The mean nearest-neighbour distance of 11 crystals of space group C2/m is calculated one candidate at a time, with MACE-MPA-0 in MACE, until one comes within 0.030 Å of 2.490 Å.

Known values of the mean atomic mass for all candidates are given in the table.

| candidate | mean atomic mass (u) |
|---|---|
| K4AgAuBi2 | 109.90 |
| BaScGa8 | 74.01 |
| Mg2MnB6 | 18.71 |
| TaW5N6 | 98.68 |
| Ti3Pb2O8 | 52.77 |
| SrScFe4Ge4 | 64.65 |
| VMnAlB2 | 30.90 |
| TaNb4P5 | 70.74 |
| HfTiZn2O6 | 45.31 |
| ZnAg2SnO4 | 57.98 |
| Ta2Nb3N5 | 71.07 |

Among crystals of space group C2/m, earlier calculations indicate that those with a higher mean atomic mass generally also have a larger mean nearest-neighbour distance, and the selection was made on this basis. Starting with HfTiZn2O6, the calculated value is 1.963 Å. Since the result is too low, BaScGa8 is chosen next for its higher mean atomic mass of 74.01 u. Its calculated value is 2.692 Å. The straight line through the two latest results indicates a mean atomic mass of about 66.06 u. Among those left, SrScFe4Ge4, at 64.65 u, is nearest. It yields 2.491 Å. Its value lies within the tolerance, and it is thus the crystal sought.